The question is at which pressure the lattice parameter c of Ba2LaSbO6 (C2/m) reaches 6.163 Å, within 0.007 Å. This is answered by calculations with PET-OMat-S in UPET. The available settings are limited to 0, 3, 6 and 12 GPa.

The initial run was done at 0 GPa and yields 6.202 Å. The value so far is too high. Since pressure usually shortens the lattice parameters, the next run uses 6 GPa, which gives 6.125 Å. The linear estimate based on the last two points is about 3.0 GPa. Since 3 GPa is the nearest setting that can be used, it was run next and yields 6.160 Å. This falls within the tolerance, so the search is complete after three runs.